The question addressed is at which biaxial strain in the (001) plane the density of Hf5N5O2 (C2/m) reaches 11.997 g/cm³, within 0.020 g/cm³. This is answered by PBE calculations in VASP 6.6.1. Runs are possible at -1.6, -0.8, 0, +0.8 and +1.6 % and at no other settings.

A first run was made at -0.8 %, giving 11.893 g/cm³. With the value so far being too low, the search is moved towards -1.6 %, because stretching a crystal usually lowers its density. This run gives 12.010 g/cm³. The result lies within the tolerance of the target, and no further runs are made. In total, two runs were required.